This section seeks, among 14 crystals of three elements, a crystal whose electronic permittivity equals 3.67 to within 0.30, with each candidate calculated in turn using PBEsol as implemented in the unnamed code. The minimum direct gap of each candidate, known from earlier calculations, is listed in the following table.

| candidate | minimum direct gap (eV) |
|---|---|
| NaLi2F3 (Immm) | 7.5 |
| CaTiO3 (R3c) | 2.9 |
| Al3Ga2As5 (C2) | 1.3 |
| HfTiO4 (I-4m2) | 2.5 |
| PbBrF (P4/nmm) | 2.5 |
| B3BiO6 (C2) | 4.3 |
| LiBS2 (I-42d) | 2.2 |
| Ti2N2O (Cmc2_1) | 2.2 |
| Hf3SnO8 (Immm) | 2.7 |
| Ga5AsP4 (I-4) | 1.5 |
| AlGaS3 (R-3) | 1.8 |
| MgZnSe2 (Pmc2_1) | 1.8 |
| Cs4Br3Cl (Im-3m) | 4.6 |
| SnPbO3 (R3m) | 2.2 |

The choice of candidates is guided by earlier results for crystals of three elements, in which the electronic permittivity is mostly lower where the minimum direct gap is larger. Starting with MgZnSe2, the calculation gives an electronic permittivity of 5.87. Since this is too high, a crystal with a larger minimum direct gap is taken next: Hf3SnO8, with a minimum direct gap of 2.7 eV, which gives 4.71. The last two results, joined by a straight line, point to a minimum direct gap of about 3.5 eV. The search therefore continues with CaTiO3, whose minimum direct gap of 2.9 eV is the closest among those left, and obtains 5.77. This result for CaTiO3 departs from the expected trend and moves away from the target, a sign that other factors besides the minimum direct gap play a part. The search is therefore continued. Because the value exceeds the target, B3BiO6 is tried next, since its minimum direct gap of 4.3 eV is larger. It returns 3.48. The search therefore ends with this crystal, which matches the target of 3.67 after four runs.